The share of Si replaced by Ge is varied until the maximum zone-centre vibration frequency of Si (diamond), calculated with Tersoff in LAMMPS 22 Jul 2025, lies within 3.00 cm⁻¹ of 525.72 cm⁻¹. Calculations are available only at 0, 12.5, 50, 87.5 and 100 %.

A first run at 100 % yields 329.93 cm⁻¹. Too low at the end of the range: the first run leaves only one side to search. Running 50 % next gives 446.51 cm⁻¹. The last two runs, joined by a straight line, point to about 16 %. At 12.5 %, the nearest available setting, the value is 527.37 cm⁻¹. This meets the target: at 12.5 % the value is 527.37 cm⁻¹, found after three runs.